Among 12 crystals that contain lead, the workflow searches for one with a minimum direct gap of 1.24 eV within 0.08 eV. The minimum direct gap is obtained from PBEsol calculations in Quantum ESPRESSO 7.5, one candidate at a time. Previous calculations have determined the volume per atom of each candidate. These values are collected in the table below.

\begin{tabular}{lrr}
\hline
candidate & structure & volume per atom (Å³) \\
\hline
Li4PbSe2I2 & P4/mmm & 26.9 \\
CsPbIBrCl & Pmmm & 41.4 \\
HfNiPb & half-Heusler & 19.2 \\
ZrPb4O6 & R-3c & 16.2 \\
SiPbO3 & cubic perovskite & 10.2 \\
BePb3SeS3 & R3m & 27.4 \\
SrZrTiPbO6 & Pmm2 & 13.3 \\
CdPb3Te4 & C2/m & 31.7 \\
CrPb2O5 & C2/m & 16.0 \\
SrHfTiPbO6 & Pmm2 & 13.1 \\
InPb2SbO6 & P4/mmm & 13.8 \\
ZnHg2PbTe4 & R3m & 35.3 \\
\hline
\end{tabular}

For crystals that contain lead, earlier results indicate that the minimum direct gap is mostly smaller where the volume per atom is larger. The search uses this to decide which candidate to try.

The first calculation is for CdPb3Te4. Its minimum direct gap comes out as 0.98 eV.

The result is below the target. The search therefore moves to a crystal with a smaller volume per atom, BePb3SeS3 (27.4 Å³), which gives 1.10 eV.

The last two results, joined by a straight line, meet the target at a volume per atom of about 22.4 Å³. Of the remaining crystals, HfNiPb (19.2 Å³) is closest. It gives 1.17 eV.

This crystal is the one that was looked for, so the search ends here.